Calculations with PET-OMat-S in UPET 0.3.1 are used to find the strain along [100] under uniaxial stress that brings the uniaxial stress of GaIn3As3P (Pmm2) to -1.122 GPa within 0.100 GPa. Calculations are available only at the following settings: -1.5, -0.75, +0.75 and +1.5 %.

The search begins at +1.5 %, which gives 1.130 GPa.

The value so far is too high. Since more stretching needs more tensile stress, the next run uses +0.75 %, which gives 0.569 GPa.

Using a linear estimate from the last two runs, the target lies at about -1.51 %. The nearest available setting, -1.5 %, gives -1.164 GPa.

This meets the tolerance, and the search is complete after three runs.